**Pressure needed for a given lattice parameter a in MgF2 (rutile)**

This entry records a search for the pressure at which MgF2 (rutile) attains a lattice parameter a of 4.491 Å to within 0.006 Å, using PET-MAD-S 1.6 in UPET 0.3.1. Calculations for this entry are available only at 0, 2.5, 5 and 10 GPa.

The search begins at 0 GPa, where the result is 4.618 Å. Given that pressure usually shortens the lattice parameters, a result that is too high calls for a move toward 2.5 GPa. The run there gives 4.581 Å. By a linear estimate from the last two runs, the target should lie near 8.6 GPa. Using the closest available setting, 10 GPa, gives 4.490 Å. This meets the target of 4.491 Å within the tolerance, and the search is complete.